# Tuning the band gap of Mg6ZnO7 (C2/m) by biaxial strain in the (100) plane

We seek the biaxial strain in the (100) plane for which the band gap of Mg6ZnO7 (C2/m) equals 3.654 eV within 0.010 eV. The calculations are done with PBEsol using VASP. Calculations could be carried out at -1, -0.5, 0, +0.5 and +1 % and at no other settings.

The starting point is −0.5 %. It gives 3.704 eV.

This is too high. One run does not show which direction to go, so a second run is made at −1 %. It gives 3.751 eV.

A linear estimate from the last two points puts the target near +0.03 %. We run at 0 %, the closest setting available. The result is 3.656 eV.

This value meets the target of 3.654 eV within the tolerance. The search is complete.